I looked for a crystal among 11 crystals of three elements whose band gap is 0.627 eV, allowing 0.100 eV either way, using revPBE in ABINIT on one candidate at a time. Below is the formation energy of each candidate, taken from earlier calculations.

| candidate | formation energy (eV/atom) |
|---|---|
| Al2PN (R3m) | −0.6067 |
| CaTiO3 (cubic perovskite) | −2.9160 |
| HfGeO4 (P-4m2) | −2.1335 |
| ZrHfO4 (P-4m2) | −3.2292 |
| ZnGeN2 (R3m) | 0.1036 |
| Hf5SiN8 (F-43m) | −1.2817 |
| ZrMoH (Amm2) | −0.0448 |
| MgSnN2 (P3m1) | −0.1045 |
| HfTiO4 (P-4m2) | −2.9624 |
| SiGe5N8 (F-43m) | 0.0909 |
| TiGeO3 (cubic perovskite) | −1.8439 |

I rely on a trend seen in earlier results for crystals of three elements: those with a higher formation energy mostly have a smaller band gap.

My first calculation is for Al2PN. The result is 0.000 eV. That is too low, so I take a crystal with a lower formation energy: TiGeO3, with −1.8439 eV/atom. It gives 2.055 eV. Drawing a straight line through the two most recent results, the target corresponds to a formation energy of roughly −0.9842 eV/atom. Of the candidates left, Hf5SiN8 (−1.2817 eV/atom) is nearest, and its result is 1.091 eV. After three runs, I have not found a suitable crystal. The results and the search rule place the wanted formation energy between −1.2817 eV/atom and −0.6067 eV/atom, and no remaining candidate lies there. Hf5SiN8 came closest, with 1.091 eV.